We look for the biaxial strain in the (0001) plane at which LaHg2 (P6/mmm) has a mean nearest-neighbour distance of 2.9817 Å. A deviation of up to 0.0030 Å is accepted. Each run is a PBEsol calculation with Quantum ESPRESSO. Runs are only possible at -3, -2, -1 and 0 %.

Starting point: -2 %. This gives 3.0031 Å. The search stands at a value that is too high. It is known that stretching a crystal usually moves its atoms apart. Following that, the next setting is -3 %. It gives 2.9813 Å. The result falls within the tolerance. The search is done, with two runs in total. Interpolated between the runs, the setting for exactly 2.9817 Å is about -2.98 %.